Objective: find the thickness of a film with (010) faces at which the band gap of Mg2SeS (Pmmn) reaches 1.97 eV within 0.01 eV. Each run is an optB86b-vdW calculation in VASP 6.6.1. The crystal structures were relaxed beforehand with PBEsol. Runs are available only at the following settings: 5.3, 10.6, 16 and 21.3 Å.

First run: setting 10.6 Å, result 2.11 eV. Result too high. To establish the direction, the next run is at 16 Å: 2.00 eV. The change was in the right direction but too small. Continuing to 21.3 Å gives 1.97 eV. The search is terminated: the tolerance is satisfied after three runs.